### In-plane stress of ZnHgSe2 (P3m1) as a function of biaxial strain in the (10-10) plane

The question considered here is at which biaxial strain in the (10-10) plane the in-plane stress of ZnHgSe2 (P3m1) reaches 1.3 GPa, to within 0.1 GPa. It is answered by calculations with TPSS in VASP. The available settings are restricted to -1.6, -0.8, +0.8 and +1.6 %, and no intermediate values can be computed.

At +0.8 %, the starting point, the result is 0.6 GPa. The next run uses +1.6 % and gives 1.2 GPa. This setting was chosen because the value so far was too low, and more stretching needs more tensile stress. The result is thus close enough to the target, and the search is complete after two runs.